To find the share of O replaced by S at which the formation energy of Sr2CuO3 (Immm) comes to -1.69 eV/atom, give or take 0.04 eV/atom, I did a series of vdW-DF-C09 runs in SIESTA 5.4.2. I have 0, 33.3, 66.7 and 100 % to choose from when setting up runs, and nothing in between.

I started at 33.3 %, which gives -1.95 eV/atom. The result is too low. I made a second run at 66.7 % to find the direction, and it gives -1.90 eV/atom. I kept going the same way, to 100 %, and got -1.71 eV/atom. This lies within the tolerance, which ends the search after three runs.